Choosing the biaxial strain in the (001) plane for a target density in ZrHf2TiN4 (Pmm2)

The task is to find the biaxial strain in the (001) plane at which the density of ZrHf2TiN4 (Pmm2) reaches 9.83 g/cm³, within 0.03 g/cm³. We answer this with PET-MAD-S 1.6 calculations in UPET. Runs can only be done at the following settings: -2, -1, 0, +1 and +2 %.

Our starting point is 0 %, with a result of 10.10 g/cm³. A value that is too high has to be corrected, and because stretching a crystal usually lowers its density, the correction means going to +2 %. That run gives 9.84 g/cm³. That is close enough to 9.83 g/cm³, and the search ends after two runs.